Question: at which biaxial strain in the (0001) plane does the mean nearest-neighbour distance of Ti3Ru7W3 (R3m) reach 2.5933 Å, within 0.0005 Å? Calculations with PET-OMat-S in UPET answer it. Runs are available only at -2.4, -1.2, 0, +1.2 and +2.4 %.

Run 1 at 0 % gives 2.5948 Å.

The value is too high, and stretching a crystal usually moves its atoms apart. So -2.4 % comes next. It gives 2.5903 Å.

The last two runs, joined by a straight line, point to about -0.8 %. The closest available setting is -1.2 %, which gives 2.5936 Å.

That is close enough to 2.5933 Å. Search done after three runs.